I wanted to find the pressure at which the lattice parameter a of K2SiF6 (Fm-3m) reaches 7.7921 Å, within 0.0300 Å, using PBEsol calculations in Quantum ESPRESSO 7.5. The available settings are limited to 0, 3, 6, 9 and 12 GPa, and I have no runs at any other value.

I began with a run at 0 GPa, which gave 8.0719 Å. The value so far is too high. Since pressure usually shortens the lattice parameters, I moved to 6 GPa, which gave 7.6259 Å. A straight line through the last two runs reaches the target at about 3.8 GPa. The nearest available setting is 3 GPa, which gave 7.7988 Å. At 3 GPa I obtained 7.7988 Å, which meets the target. In total I needed three runs.

The following table gives each run I performed, in the order in which it was done.

```
pressure (GPa)   a (Å)
0               8.0719
6               7.6259
3               7.7988
```